Calculations with PET-OMAD-S in UPET 0.3.1 are used to find the biaxial strain in the (001) plane at which LaP (rock salt) has an in-plane stress of -4.332 GPa. A deviation of up to 0.700 GPa is accepted. A run can be set up at -3, -1.5, +1.5 and +3 %, but not at any other setting.

The first setting is +1.5 %, and it gives 2.179 GPa. The current result is too high, and more stretching needs more tensile stress. The search therefore continues with -1.5 %, which gives -2.953 GPa. A linear estimate from the last two runs points to about -2.3 %. The closest setting on offer is -3 %. It gives -6.685 GPa. The target of -4.332 GPa lies between the results for -3 % and -1.5 %, which are neighbouring settings. Neither result is within the tolerance. The closer one is -1.5 %, with -2.953 GPa. A straight line between the two results reaches the target at about -2.1 %.